A target work function among films with (11-20) faces that contain carbon

We search 10 films with (11-20) faces that contain carbon for a work function of 3.96 eV, within 0.03 eV, calculating one candidate at a time with PBE in the unnamed code.

For reference, the table lists the mean nearest-neighbour distance of each candidate, taken from earlier calculations.

| candidate | crystal structure | film | mean nearest-neighbour distance (Å) |
|---|---|---|---|
| Ge2Sn3C(11-20) | P3m1 | 6.2 Å | 2.40 |
| Zr2SnC(11-20) | P6_3/mmc | 6.8 Å | 2.40 |
| SnC(11-20) | P3m1 | 5.4 Å | 1.89 |
| TiTa2NbC4(11-20) | R3m | 6.3 Å | 2.11 |
| NbSiC2(11-20) | P3m1 | 6.4 Å | 1.90 |
| WSiC2(11-20) | P6_3mc | 4.7 Å | 1.88 |
| Ge2PbC(11-20) | P-6m2 | 9.8 Å | 2.13 |
| HfTaC2(11-20) | R-3m | 6.4 Å | 2.12 |
| HfTa3V2C6(11-20) | – | 9 Å, Hf at the surface | 2.13 |
| TiTaAlC(11-20) | P6_3mc | 4.6 Å | 2.23 |

Earlier results for films with (11-20) faces that contain carbon show that those with a larger mean nearest-neighbour distance mostly have a smaller work function, and we use this to guide the choice of the next candidate.

Beginning with TiTaAlC(11-20), we find a work function of 3.78 eV. The value is too low. A smaller mean nearest-neighbour distance should help, so we take Ge2PbC(11-20), whose mean nearest-neighbour distance is 2.13 Å, and obtain 3.94 eV. The search is thus finished after two runs, since this crystal is the one we set out to find.